For AlAgS2 (P3m1), we search for the strain along [0001] under uniaxial stress that yields a minimum direct gap of 1.63 eV, allowing a deviation of 0.01 eV. Each trial is a calculation with PBE in VASP. Runs can be made at -0.75, 0, +0.75 and +1.5 %, but not at values in between or beyond these.

At 0 %, the initial run gives a value of 1.81 eV.

Because the value exceeds the target and one point alone does not reveal the trend, we add a run at -0.75 %, which yields 1.88 eV.

A straight line through the last two runs reaches the target at about +1.93 %. The nearest available setting is +1.5 %, and there the result is 1.63 eV.

That is within the tolerance around the target of 1.63 eV, which brings the search to an end.